# Mean nearest-neighbour distance of SiGe (Cm) as a function of biaxial strain in the (010) plane

The aim here is to find the biaxial strain in the (010) plane at which SiGe (Cm) has a mean nearest-neighbour distance of 2.378 Å, within 0.002 Å. The mean nearest-neighbour distance was calculated with Tersoff in LAMMPS. The setting can take only the values -1.6, -0.8, 0, +0.8 and +1.6 %, and no other values were available for the calculations.

Starting at +1.6 %, we obtain 2.399 Å. Our value is too high. We know that stretching a crystal usually moves its atoms apart, so the next setting to try is 0 %, and it yields 2.379 Å. This is within the tolerance, so the search is complete.